**Matching a wanted ionisation energy within films that contain calcium**

Search over 12 films that contain calcium for an ionisation energy of 8.4 eV, within 0.2 eV. One HSE06 calculation per candidate, run in VASP. The calculations used structures previously relaxed with r2SCAN.

Known band gaps of the candidates, from earlier calculations:

| candidate | crystal structure | film | band gap (eV) |
|---|---|---|---|
| CaPdBN(100) | P4/nmm | 13.1 Å | 0.3 |
| Ca2AuBi(110) | Heusler | 5.3 Å | 0.5 |
| CaC2(001) | I4/mmm | 12.7 Å | 3.0 |
| SrCaPCl(110) | P4/mmm | 15.2 Å | 1.4 |
| CaZrNi2Sb2(11-20) | R3m | 8.7 Å | 0.7 |
| SrCaSb(100) | I4/mmm | 9.7 Å | 0.3 |
| CaSb2O6(11-20) | P-31m | 8.0 Å | 3.4 |
| CaCd2P2(11-20) | P-3m1 | 8.5 Å | 1.4 |
| CaWO4(101) | I4_1/a | 4.7 Å | 6.6 |
| SrCaTi2O6(100) | I-42m | 5.4 Å | 4.8 |
| CaMg2Sb2(10-11) | P-3m1 | 10.6 Å | 1.6 |
| Ca2Ge(010) | Pnma | 9.6 Å | 0.4 |

The choice of candidates follows a trend seen earlier for films that contain calcium. Those with a larger band gap mostly have a higher ionisation energy.

Starting with CaMg2Sb2(10-11): 5.3 eV. Too low, so a crystal with a larger band gap is next: SrCaTi2O6(100) (band gap 4.8 eV). It gives 6.6 eV. The result is too low. Moving to a larger band gap, CaWO4(101) at 6.6 eV gives 8.4 eV. This crystal meets the target within the tolerance. The search stops here.